**Dependence of the mean nearest-neighbour distance of BaHf2PbO6 (Pmm2) on shear strain between [001] and [010]**

Target: mean nearest-neighbour distance of BaHf2PbO6 (Pmm2) equal to 2.197 Å (tolerance 0.001 Å). Varied: shear strain between [001] and [010]. Method: MACE-MPA-0, MACE 0.3.16. Runs exist for 0, +2.25, +4.5 and +6.75 % only. Other settings are not covered.

Run 1: 0 %, result 2.203 Å.

The search started at an end of the setting range. That run gave a value above the target, so the remaining candidates all lie on one side of it. +2.25 % is next and gives 2.200 Å.

The last two runs, joined by a straight line, give an estimate of +4.5 %. At +4.5 %, the nearest setting available, the result is 2.197 Å.

This value meets the target within the tolerance, and the search is finished after three runs.

Each run is given below, in the sequence in which it was carried out.

| strain (%) | mean nearest-neighbour distance (Å) |
|---|---|
| 0 | 2.203 |
| 2.25 | 2.200 |
| 4.5 | 2.197 |